## Locating a chosen maximum atomic spin moment among crystals that contain palladium

Among 13 crystals that contain palladium, we look for one whose maximum atomic spin moment comes to 2.71 μB, allowing 0.10 μB. The maximum atomic spin moment is obtained with RPBE in VASP 6.6.1, candidate by candidate. Geometries were taken from an earlier relaxation with PBE. Values of the density of states near the Fermi level, known from earlier calculations, are available for all candidates and are gathered below.

| candidate | structure | DOS within 0.2 eV of the Fermi level (states/eV per atom) |
|---|---|---|
| NiPd | WC type | 2.0 |
| FePdAs | P-62m | 1.0 |
| Co2PdPt | Pmmm | 1.2 |
| Co4PdPt | R-3m | 1.1 |
| CoPd | R-3m | 1.2 |
| CoPd | P3m1 | 1.0 |
| Ni4PdPt | R-3m | 1.7 |
| MnPdAs | P-62m | 0.4 |
| CoPd | CsCl type | 1.6 |
| MnFeCo3Pd3 | P4mm | 0.9 |
| MnFeNi4Pd2 | P-4m2 | 0.7 |
| MnZnPd2 | Pmmm | 0.3 |
| Mn4PdPt | R-3m | 0.8 |

Within crystals that contain palladium, earlier results show the maximum atomic spin moment mostly falling as the density of states near the Fermi level rises, so that a higher density of states near the Fermi level points to a smaller maximum atomic spin moment. This guides the selection.

1. Calculated first, MnFeNi4Pd2 has a maximum atomic spin moment of 3.64 μB.
2. Above the target as it is, this result calls for a crystal with a higher density of states near the Fermi level. The choice falls on Co4PdPt, with 1.1 states/eV per atom, which gives 1.93 μB.
3. Fitting a straight line to the last two results gives about 0.9 states/eV per atom as the density of states near the Fermi level for the target. With 0.9 states/eV per atom, MnFeCo3Pd3 is the nearest candidate left, and it comes out at 3.74 μB.
4. This is too high, so a crystal with a higher density of states near the Fermi level comes next: FePdAs, with 1.0 states/eV per atom. It gives 2.74 μB.

With this result inside the tolerance, the search among the crystals stops here.